For La4N2O3 (P-6m2) I look for the pressure that brings the lattice parameter c to 3.54 Å within 0.01 Å. The runs are PET-OMat-S calculations done in UPET. For this question I am restricted to runs at 0, 1.5, 3 and 4.5 GPa.

A first calculation at 4.5 GPa yields 3.51 Å.

So far the result is too low. It is known that pressure usually shortens the lattice parameters. This points me to 1.5 GPa, and that run gives 3.54 Å.

With this value inside the tolerance, the search is complete after two runs.